This entry documents a search for the thickness of a film with (111) faces at which Cu3Pt (Cu3Au type) attains a mean nearest-neighbour distance of 2.546 Å (tolerance 0.002 Å), using r2SCAN in the unnamed plane-wave code. The search is restricted to the computed settings, namely 4.3, 6.5, 8.6 and 10.8 Å.

At 8.6 Å, the initial calculation yields 2.572 Å. Being too high, the result calls for a second run. With no direction known from one run, 10.8 Å is chosen, giving 2.579 Å. The last step went the wrong way. A run on the other side, at 6.5 Å, gives 2.567 Å. The change was in the correct direction but too small, so the search continues to 4.3 Å, which gives 2.546 Å. This is within the tolerance, and the search ends here.

The following table gives all runs described above, in the order in which they were made.

| thickness (Å) | mean nearest-neighbour distance (Å) |
|---|---|
| 8.6 | 2.572 |
| 10.8 | 2.579 |
| 6.5 | 2.567 |
| 4.3 | 2.546 |